This search concerns CdTe (zinc blende): which share of Cd replaced by Be brings its bulk modulus to 60.9 GPa, within 1.0 GPa? Each run is a calculation with PBEsol in Quantum ESPRESSO. Runs can be carried out at the following settings only: 0, 25, 75 and 100 %.

A first run is made at 25 %. It gives 45.8 GPa. The value is too low, but a single run does not indicate the direction. A second run at 0 % gives 41.6 GPa.

The last step led away from the target. Turning to the other side, the run at 75 % gives 55.0 GPa. The last step went the right way but not far enough, so the next run is at 100 %. It gives 60.8 GPa. This is within the tolerance, and the search ends here.

The runs described above are tabulated here in chronological order.

```
share replaced (%),bulk modulus (GPa)
25,45.8
0,41.6
75,55.0
100,60.8
```